Which of 9 crystals that contain silver has a Debye temperature of 195.05 K, within 6.00 K? To answer this, the Debye temperature is calculated for one candidate at a time with MACE-MPA-0 in MACE 0.3.16. Earlier calculations provide the volume per atom of every candidate, as listed in the following table.

```
candidate     structure  volume per atom (Å³)
AgBi3        Cu3Au type                  28.9
Co5CuAg6           P3m1                  14.8
AgRu3              Cmmm                  14.6
NiAgPt2Si4           Pm                  14.9
ZnAg2SnO4          C2/m                  14.2
CoNi3Ag4            R3m                  14.6
NbAg3S4           P-43m                  29.0
BaLiAgGeSe4         I-4                  26.8
AlAg6Pb            Pmm2                  19.0
```

For crystals that contain silver, previous results indicate that the volume per atom and the Debye temperature tend to move in opposite directions, a larger volume per atom mostly accompanying a lower Debye temperature. The next candidate is chosen with this in mind.

First, AgBi3 is calculated, giving a Debye temperature of 87.17 K.

The result is below the target, which points to a crystal with a smaller volume per atom. BaLiAgGeSe4, whose volume per atom is 26.8 Å³, gives 192.27 K.

This crystal matches the target within the tolerance and is the one sought.